### Search of crystals that contain indium for a wanted minimum direct gap

Here the task is to pick, out of 9 crystals that contain indium, one whose minimum direct gap is 0.630 eV, within 0.100 eV. Each candidate is run separately with PW91 in SIESTA 5.4.2. Structures came from an earlier relaxation with PBEsol.

The table lists the known mean atomic mass for each candidate.

| candidate | structure | mean atomic mass (u) |
|---|---|---|
| Y2GaInO6 | R3 | 45.83 |
| Al2GaInO6 | R3 | 33.45 |
| YSc2InN4 | I-4m2 | 43.71 |
| In2O3 | C2/m | 55.53 |
| Al2GaIn2As5 | Cm | 72.79 |
| AlInSe3 | R3c | 75.74 |
| In2Si2O7 | C2/m | 36.16 |
| Ga3InN4 | C2/m | 47.50 |
| Cs2LiInCl4 | P4mm | 66.17 |

To pick the next candidate, it helps that earlier results for crystals that contain indium show the minimum direct gap mostly falling as the mean atomic mass rises: a higher mean atomic mass tends to mean a smaller minimum direct gap.

1. For Cs2LiInCl4, the first candidate, the calculation gives 3.385 eV.
2. That is too high, so a crystal with a higher mean atomic mass comes next: AlInSe3, whose mean atomic mass is 75.74 u. It gives 0.430 eV.
3. The last two results, joined by a straight line, reach the target at a mean atomic mass of about 75.09 u. So next is Al2GaIn2As5, with 72.79 u, giving 0.698 eV.

This crystal matches 0.630 eV within tolerance, which ends the search.